The pressure at which the shortest interatomic distance of TiAl2 (I4_1/amd) reaches 2.718 Å, within 0.002 Å, was determined by calculations with PBEsol in the unnamed code. Only -2, -1, 0, 0.3, 0.7, 1.5, 3, 5 and 10 GPa are available as settings for these runs.

A first run was made at 0 GPa and gave 2.706 Å. So far the value is too low. The next setting, -2 GPa, was picked on the side indicated by the fact that pressure usually brings the atoms closer together, and it gave 2.718 Å. The target of 2.718 Å is met within the tolerance, so no further runs were needed.